The aim here is to find the share of Se replaced by S at which SrSe (rock salt) has a longitudinal speed of sound of 4.35 km/s, to within 0.02 km/s. The runs were done with PET-OMAD-S+D3(BJ) in UPET. Calculations are available only at the following settings: 0, 25, 50, 75 and 100 %.

A first calculation at 75 % yields 4.91 km/s. Too high so far, and one point is not enough to choose a direction. The second run, at 100 %, gives 5.15 km/s. A straight-line estimate through the last two runs lands at about 17 %. Since 25 % is the nearest available setting, that was run next, giving 4.41 km/s. The last step went the right way but not far enough, so the next run is at 0 %, further on. It gives 4.36 km/s. That is close enough to the target of 4.35 km/s, and the search ends.